HSE03 calculations in VASP 6.6.1, done one candidate at a time, are used to find which of 12 films that contain titanium has an electron affinity within 0.100 eV of 3.071 eV. Before these calculations, all structures were relaxed with a different method, PBEsol.

From earlier calculations we already know the band gap of every candidate, as the following table shows.

| candidate | crystal structure | film | band gap (eV) |
|---|---|---|---|
| TiAg4S4(100) | I-42m | 11.8 Å | 1.5 |
| Ti2Rh2SbAs(110) | – | 8 Å, Sb at the surface | 0.3 |
| TiTl2F6(11-20) | P-3m1 | 11.8 Å | 4.7 |
| TiS2(110) | I-42d | 5.7 Å | 1.6 |
| SrMgTi2O6(0001) | – | 9 Å, Sr at the surface | 3.2 |
| TiO2(001) | I4_1/amd | 21.5 Å | 2.6 |
| TiSnS4(110) | Imma | 5.0 Å | 1.4 |
| ZrTiO4(100) | I-4m2 | 5.8 Å | 3.9 |
| MgTi2SnO6(0001) | – | 9 Å, Sn at the surface | 3.8 |
| TiSnO4(100) | I-4m2 | 5.8 Å | 3.4 |
| HfTiO4(010) | P2_1/m | 7.7 Å | 5.2 |
| Ti2Rh2AsP(110) | – | 8 Å, P at the surface | 0.4 |

Among films that contain titanium, a larger band gap has mostly gone with a smaller electron affinity in earlier results. This guides which candidate to try next.

TiTl2F6(11-20) is the first candidate. Its result is 3.595 eV. The value is too high. HfTiO4(010), whose band gap is larger at 5.2 eV, comes next and gives 3.125 eV. That is within the tolerance, so the search ends with this crystal.